The search looked for an effective electron mass of 0.529 mₑ, within 0.020 mₑ, among 8 crystals of three elements. Each candidate was calculated in turn in Quantum ESPRESSO at the PBE level.

Values of minimum direct gap from earlier calculations were available for all candidates and are given below.

| candidate | structure | minimum direct gap (eV) |
|---|---|---|
| AlGa5N6 | P31m | 2.12 |
| HfSiO4 | C2 | 4.58 |
| CaBe3O4 | Amm2 | 3.85 |
| Al4GaN5 | C2/m | 3.58 |
| CsK3Cl4 | R-3m | 4.94 |
| CdSnS3 | R-3 | 0.49 |
| HfGeO4 | I-4m2 | 3.11 |
| ZrGe3O8 | Pm | 3.26 |

In earlier results for crystals of three elements, those with a larger minimum direct gap tended to have a larger effective electron mass. Candidates were chosen with this in mind.

The calculation for Al4GaN5, the starting candidate, gave 0.399 mₑ. Too low. The search moved to a larger minimum direct gap and chose HfSiO4, at 4.58 eV, which gave 0.655 mₑ. A straight line through the last two results put the target at a minimum direct gap of about 4.09 eV. Of the remaining candidates, CaBe3O4 came nearest, at 3.85 eV, and it gave 0.526 mₑ. With this result the crystal sought was found, and no further candidates were calculated.